The aim was a mean nearest-neighbour distance of 2.5047 Å for GaInAs2 (P-4m2), with a tolerance of 0.0009 Å, reached by varying the biaxial strain in the (001) plane. All runs were done in CP2K 2026.2 at the LDA level. Runs were available for -1, -0.5, 0, +0.5 and +1 %, and only for these.

Starting at 0 %, the calculation returned 2.4957 Å.

The result up to this point was too low, and stretching a crystal usually moves its atoms apart. The search accordingly moved to +1 %, where the value was 2.5047 Å. With this the target of 2.5047 Å was met within the tolerance, and the search stopped.